Which of 11 crystals of four elements has a longitudinal speed of sound of 7.1 km/s, within 0.2 km/s? Candidates are calculated one after another with PET-OMAD-S, run in UPET. Known volume per atom of the candidates, from previous calculations:

| candidate | structure | volume per atom (Å³) |
|---|---|---|
| CdHgAs2P2 | C2 | 23.355 |
| Mg2SiGeN4 | Pc | 11.219 |
| Y3Sc2InSb6 | P3m1 | 27.148 |
| Mg3ZnSn2O8 | R-3m | 11.352 |
| MgAu2SnSe4 | C2/m | 23.122 |
| Sc6Al3GaN10 | Amm2 | 10.267 |
| Mg2AlGaAu4 | P-3m1 | 17.701 |
| K4Li4Te3S | I4mm | 27.228 |
| Ca6AsPCl6 | P4/mmm | 25.811 |
| La4AlAgSn2 | C2/m | 27.110 |
| ScAlIn2N4 | P2/m | 11.176 |

Among crystals of four elements, a larger volume per atom has mostly gone with a lower longitudinal speed of sound in earlier results. The choice is guided by this.

1. Sc6Al3GaN10 is calculated first. Its longitudinal speed of sound comes out as 9.7 km/s.
2. To bring the result down, Mg2AlGaAu4 is calculated next, with a larger volume per atom of 17.701 Å³. It gives 3.8 km/s.
3. The value lies below the target. A smaller volume per atom is therefore sought, and ScAlIn2N4, at 11.176 Å³, gives 7.2 km/s.

This crystal matches the target, so the search is stopped. Total: three runs.